Target: a formation energy of −0.28 eV/atom ± 0.04 eV/atom, among 9 crystals of space group Pmmm that contain tellurium. Each formation energy is calculated individually with r2SCAN in GPAW 26.7.0. Known values of volume per atom from earlier calculations are collected here for all candidates.

| candidate | volume per atom (Å³) |
|---|---|
| Mg3CdTe2Se2 | 24.1 |
| Mg3HgTe2Se2 | 24.4 |
| Pb4TeSeS2 | 29.4 |
| Mg2Cd2TeS3 | 21.3 |
| SiGeSn2Te8 | 32.6 |
| Ge3SnTe4 | 27.9 |
| Mg3PtTe2Se2 | 22.7 |
| Mg3SnTe2Se2 | 25.4 |
| Hf2SiGeTe8 | 31.3 |

In earlier results for crystals of space group Pmmm that contain tellurium, the formation energy is mostly higher where the volume per atom is larger. The search relies on this within these crystals.

The first candidate is Mg3HgTe2Se2, with a formation energy of −0.86 eV/atom. Below the target, so the search turns to a larger volume per atom. Pb4TeSeS2, at 29.4 Å³, yields −0.59 eV/atom. That is too low, so a crystal with a larger volume per atom comes next: SiGeSn2Te8, with a volume per atom of 32.6 Å³. It gives 0.19 eV/atom. Joining the last two results by a straight line gives a volume per atom of about 30.7 Å³. Hf2SiGeTe8, with 31.3 Å³, is nearest among those left and yields −0.27 eV/atom. With this result, the sought crystal is found and the search is complete.